Screening crystals that contain niobium for a target effective electron mass

This search aimed to find, among 12 crystals that contain niobium, one whose effective electron mass came within 0.070 mₑ of 0.282 mₑ. Each candidate was calculated in turn with PBE using GPAW.

Before the search, the band gap of every candidate was available from earlier work, and these values were tabulated as follows.

```
candidate           band gap (eV)
Rb3NbO8 (I-42m)              2.82
NaNbN2 (R-3m)                1.03
NbInC2 (P6_3mc)              0.48
NbAlCd2S6 (R3)               1.04
Y2TaNbO8 (Immm)              2.34
LuNbO4 (P2_1)                2.80
BaTa2Nb2O11 (R-3m)           2.54
LuNbO4 (Cmmm)                2.27
Ta3NbO10 (Amm2)              2.64
Na2TaNbO6 (Fm-3m)            1.92
TaNbSe5 (Pmn2_1)             0.67
TaNbCu2S6 (Pmc2_1)           0.32
```

For crystals that contain niobium, a larger band gap had mostly coincided with a larger effective electron mass in earlier results, so candidates were selected with this in mind.

For the first candidate, Y2TaNbO8, the calculation gave an effective electron mass of 1.057 mₑ. As the result lay above the target, NbAlCd2S6 was taken next for its smaller band gap of 1.04 eV, and it gave 0.330 mₑ. This was the crystal that had been sought, and the search ended there.